### Films with (010) faces screened by ionisation energy

Which of 10 films with (010) faces has an ionisation energy of 8.01 eV, within 0.20 eV? Candidates are calculated one by one with LDA in VASP 6.6.1. These calculations used structures already relaxed with PBE. Earlier calculations give the band gap of each candidate:

| candidate | crystal structure | film | band gap (eV) |
|---|---|---|---|
| SiGeO4(010) | Cmmm | 6.2 Å | 2.228 |
| Si3Ge5C2(010) | Cm | 7.3 Å | 0.310 |
| Bi2Sb2Te3Se3(010) | Cm | 8.4 Å | 0.807 |
| YTaO4(010) | P2/c | 16.6 Å | 3.981 |
| TiO2(010) | Pnma | 7.5 Å | 3.114 |
| GaInN2(010) | Pmc2_1 | 17.7 Å | 0.405 |
| Ge4SnTe4S(010) | Cm | 4.2 Å | 0.807 |
| ZrHfO4(010) | P2_1/m | 7.2 Å | 3.479 |
| YScInN3(010) | – | 7 Å, Y at the surface | 1.103 |
| ZrO2(010) | P2_1/c | 10.5 Å | 2.120 |

Earlier results for films with (010) faces show that a larger band gap mostly goes with a higher ionisation energy. This guides the choice. Starting with Si3Ge5C2(010) gives 5.04 eV. To bring the value up, the next candidate has a larger band gap: TiO2(010) (3.114 eV). It returns 8.03 eV. TiO2(010) meets the target with 8.03 eV, after two runs.